Aim of this series: the biaxial strain in the (100) plane giving GaB2P3 (Cmc2_1) a mean nearest-neighbour distance of 2.0607 Å within 0.0020 Å, found from runs with PBE+D3(BJ) in SIESTA 5.4.2. Settings available for the runs: -1.2, 0, +1.2 and +2.4 %. Nothing in between could be run.

Started at +1.2 %. Result: 2.0464 Å.

So far the result was too low. It is known that stretching a crystal usually moves its atoms apart. On that basis +2.4 % was chosen next. It gave 2.0612 Å.

The search ended here, since the result was inside the tolerance. Total: two runs.

An interpolation between the runs put the exact value of 2.0607 Å at about +2.36 %.